Which biaxial strain in the (100) plane brings the band gap of MgSiO3 (Cm) to 1.58 eV, give or take 0.02 eV? The answer comes from PBEsol calculations in VASP. No values are stored for settings other than -1.5, -0.75, 0, +0.75 and +1.5 %.

A first calculation at −1.5 % yields 1.41 eV.

With the first run at an extreme setting and a result below the target, there is no room to go further out. The search continues with −0.75 % and obtains 1.48 eV.

Drawing a straight line through the last two results puts the target near +0.32 %. The closest setting on offer, 0 %, gives 1.59 eV.

Since this lies within the tolerance of the target, no further runs are needed.